Finding the biaxial strain in the (0001) plane at which WMoTe2Se2 (P3m1) reaches a target band gap

The task is to find the biaxial strain in the (0001) plane at which WMoTe2Se2 (P3m1) has a band gap of 0.45 eV, to within 0.01 eV. Calculations with LDA, performed in PySCF, provide the answer. Before the present calculations, all structures were relaxed with rev-vdW-DF2. Calculations can be carried out only at the following settings: -1.5, 0, +1.5 and +3 %.

At 0 %, the calculation yields 0.49 eV. This lies above the target. A second run at -1.5 % is needed to establish the direction, and it gives 0.54 eV. A linear estimate from the last two runs places the target near +1.2 %. We therefore run at +1.5 %, the closest setting available, and obtain 0.45 eV. The result falls within the tolerance, and the search stops after three runs.